The mean nearest-neighbour distance of TaN (WC type) depends on the thickness of a film with (11-20) faces. Which thickness of a film with (11-20) faces gives 2.141 Å, within 0.003 Å? PBEsol calculations in Quantum ESPRESSO 7.5 are used to find out. Runs are available only at 5.8, 7.3, 8.8 and 10.2 Å.

Run 1 at 7.3 Å gives 2.132 Å. The result is too low. One point does not give a direction. So the next run is at 10.2 Å, giving 2.154 Å.

Since the target falls between the runs at 7.3 Å and 10.2 Å, 8.8 Å is tried next. It gives 2.143 Å. This is within the tolerance. The search ends.